Here's the question. We have 12 crystals of space group Amm2. Which one has a shear modulus of 102.31 GPa, within 3.00 GPa? We calculate the shear modulus with PET-MAD-S 1.6 in UPET 0.3.1, one candidate at a time. Here is what earlier calculations give for the volume per atom of each candidate.

```
candidate     volume per atom (Å³)
ZrMoSi3Ge                   15.094
TaVIn2O8                    14.172
TiTaAl3Ag                   16.204
TaNb4C5                     11.649
Zn4TeS3                     21.737
AlIn3SbP3                   26.493
TiNbAl4                     15.794
Zr2HfTi2NbN6                11.107
TiVWN3                       9.438
Al2GaInSb4                  30.703
Sc4Zr2VTe2                  22.409
IrMoO5                      12.929
```

Earlier results for crystals of space group Amm2 show a pattern. Those with a larger volume per atom mostly have a lower shear modulus. We use that to pick the next candidate.

1. For Sc4Zr2VTe2, the shear modulus is 37.40 GPa. That's our starting point.
2. Too low. So next we want a smaller volume per atom. That's ZrMoSi3Ge, at 15.094 Å³. It gives 101.00 GPa.

So the answer is ZrMoSi3Ge, with 101.00 GPa. We needed two runs to get there.